Finding a target band gap among crystals of space group Pm that contain sulfur

The task is to find a crystal with a band gap of 0.580 eV, within 0.060 eV. There are 15 crystals of space group Pm that contain sulfur to choose from. We calculate them one by one with r2SCAN in GPAW 26.7.0. The table gives the known mean atomic mass of each candidate.

```
candidate,mean atomic mass (u)
Cd6TeSe3S2,92
ZnCd3S4,66
ZnCdSeS,72
MgCdHg2SeS3,89
Zn2Cd2TeSeS2,78
Zn6TeSe3S2,68
MgZn3Se3S,61
In4TeS3,85
Zn2Pb2Se3S,102
Cd5TeSe3S,96
Cd2Pb2TeSe2S,120
Bi4Se3SI4,134
Hg6TeSe3S2,136
Mg2BeCd2HgS6,56
Mg3Cd3Te4S2,82
```

Earlier results hold a useful hint for crystals of space group Pm that contain sulfur. Those with a higher mean atomic mass tend to have a smaller band gap. So the mean atomic mass guides the search. First we calculate Cd5TeSe3S. Its band gap is 0.676 eV. This lies above the target. So we move to a higher mean atomic mass. Zn2Pb2Se3S has 102 u and gives 1.188 eV. The result for Zn2Pb2Se3S moved away from the target, against the rule of thumb. So the mean atomic mass is not all that counts. We continue the search. To bring the value down, we choose a higher mean atomic mass. Cd2Pb2TeSe2S has 120 u and gives 0.614 eV. With this crystal the search is complete.